## Target net spin moment per atom among crystals of 5 elements

Among 11 crystals of 5 elements, I search for a net spin moment per atom of 0.30 μB within 0.02 μB, using PBEsol in SIESTA for one candidate after another.

Earlier calculations provide the density of states near the Fermi level for each candidate, as follows.

| candidate | DOS within 0.2 eV of the Fermi level (states/eV per atom) |
|---|---|
| SrCaFeBiO6 (F-43m) | 0.21 |
| SrCaTaFeO6 (F-43m) | 0.24 |
| BaYFeCuO5 (P4mm) | 0.22 |
| Ba2MnCu2Se2O2 (I4/mmm) | 0.31 |
| BaYCrCuO5 (P4mm) | 0.30 |
| Ti2MnAl2FePd2 (P-4m2) | 0.42 |
| Ti2MnAl2FePt2 (P-4m2) | 0.26 |
| BaYMnCuO5 (P4mm) | 0.22 |
| Ba2CoCu2Se2O2 (I4/mmm) | 0.47 |
| SrCaNbFeO6 (F-43m) | 0.36 |
| Ba2NiCu2Se2O2 (I4/mmm) | 0.53 |

Among crystals of 5 elements, those with a higher density of states near the Fermi level have mostly shown a smaller net spin moment per atom in earlier results. I relied on this when selecting candidates.

The first candidate is Ti2MnAl2FePd2, with a net spin moment per atom of 0.10 μB. The result is too low. I move to a lower density of states near the Fermi level and try BaYCrCuO5 (0.30 states/eV per atom), which gives 0.30 μB. BaYCrCuO5 meets the target with 0.30 μB, after two runs.